# Finding the thickness of a hydrogen-capped film with (001) faces that gives SiGe (Pmma) a chosen minimum direct gap

Our goal: tune the thickness of a hydrogen-capped film with (001) faces until the minimum direct gap of SiGe (Pmma) comes to 1.8 eV, to within 0.1 eV. Each run is a PBEsol calculation done in Quantum ESPRESSO. The settings we can run are 5.5, 11.1, 16.6 and 22.2 Å, and those are the only ones available to us.

First we try 16.6 Å. The result is 0.7 eV.

The result is too low, and we need a second point to know which way to move. At 11.1 Å we get 1.0 eV.

We keep going in the same direction, to 5.5 Å, since the last step didn't reach the target. The result is 1.8 eV.

That is within the tolerance of the target, so the search ends here.

Here are all the runs described above, in the order they were made.

```
thickness (Å)  minimum direct gap (eV)
16.6                               0.7
11.1                               1.0
5.5                                1.8
```